Our aim was to locate the biaxial strain in the (001) plane at which RhIr (P4/mmm) has a density of 17.66 g/cm³, allowing a deviation of 0.02 g/cm³, and we did this through a series of PBE calculations in VASP. The set of settings we were able to run comprises -2.25, -1.5, -0.75 and 0 % and nothing else.

We began at 0 % and obtained 17.19 g/cm³.

The value obtained so far was too low, and since stretching a crystal usually lowers its density, the search moved to -0.75 %, which gave 17.34 g/cm³.

A straight line through the last two runs reaches the target at about -2.35 %. The nearest available setting is -2.25 %, and the run there gave 17.66 g/cm³.

This lies within the tolerance, so the search ended here after three runs.